Which of 11 crystals that contain molybdenum has a minimum direct gap of 3.0 eV, within 0.1 eV? Candidates are calculated one after another with LDA in ABINIT. All structures were first relaxed with PBE+D3(BJ). For every candidate the mean atomic mass is already available:

| candidate | structure | mean atomic mass (u) |
|---|---|---|
| WMo2S6 | Cm | 63.1 |
| ZrMoTeO8 | P3m1 | 40.3 |
| Mo4Se5S3 | P3m1 | 72.9 |
| WMoS4 | Cm | 68.0 |
| Mo2SeS3 | P-3m1 | 61.2 |
| WMoTeS3 | P3m1 | 83.9 |
| Mo2SeS3 | P3m1 | 61.2 |
| MoSnTeO8 | P3m1 | 42.8 |
| MoSe2 | P6_3/mmc | 84.6 |
| MoSeS | P-6m2 | 69.0 |
| MoS2 | R3m | 53.4 |

Earlier results for crystals that contain molybdenum show that those with a higher mean atomic mass mostly have a smaller minimum direct gap. This guides the choice among the candidates.

A first calculation, for MoS2, yields 1.8 eV. Since the result falls short of the target, ZrMoTeO8 follows, its mean atomic mass being lower at 40.3 u. The result is 3.0 eV. Here the crystal that was looked for is found, and no further candidates are needed.